### Worked example: choosing among crystals of three elements by longitudinal speed of sound

Using PET-MAD-S 1.6 calculations in UPET, one crystal at a time, we look among 13 crystals of three elements for a longitudinal speed of sound of 3.29 km/s, within 0.20 km/s. From earlier calculations we have the mean nearest-neighbour distance for each candidate. These values are shown below.

```json
[
  {"candidate": "Al4As3P (P-43m)", "mean nearest-neighbour distance (Å)": 2.420},
  {"candidate": "GaInF6 (R-3)", "mean nearest-neighbour distance (Å)": 1.914},
  {"candidate": "HgCdSe2 (P-4m2)", "mean nearest-neighbour distance (Å)": 2.665},
  {"candidate": "AlIn2P3 (I-4m2)", "mean nearest-neighbour distance (Å)": 2.469},
  {"candidate": "InB3As4 (P-43m)", "mean nearest-neighbour distance (Å)": 2.204},
  {"candidate": "TiTa2Si6 (C222)", "mean nearest-neighbour distance (Å)": 2.547},
  {"candidate": "Ag2AuSb (P-3m1)", "mean nearest-neighbour distance (Å)": 2.903},
  {"candidate": "TaNbC2 (P3m1)", "mean nearest-neighbour distance (Å)": 2.232},
  {"candidate": "Al2PN (R3m)", "mean nearest-neighbour distance (Å)": 2.023},
  {"candidate": "TiNbN2 (P4/nmm)", "mean nearest-neighbour distance (Å)": 2.117},
  {"candidate": "MoPbO3 (cubic perovskite)", "mean nearest-neighbour distance (Å)": 2.160},
  {"candidate": "Mg4HgTe5 (R3m)", "mean nearest-neighbour distance (Å)": 2.801},
  {"candidate": "In3AsP2 (Imm2)", "mean nearest-neighbour distance (Å)": 2.569}
]
```

For crystals of three elements, earlier results indicate that mean nearest-neighbour distance and longitudinal speed of sound mostly run against each other. A larger mean nearest-neighbour distance tends to mean a smaller value of longitudinal speed of sound, and we let this steer the search.

For Al4As3P, our first candidate, the result is 6.10 km/s. The value lies above the target, so the next candidate should have a larger mean nearest-neighbour distance. We take Ag2AuSb, with 2.903 Å, and obtain 2.96 km/s. A straight line through the last two results puts the target at a mean nearest-neighbour distance of about 2.852 Å. Of the candidates left, Mg4HgTe5 comes nearest with 2.801 Å, and it gives 3.35 km/s. With this result the search ends, since the crystal matches the target of 3.29 km/s.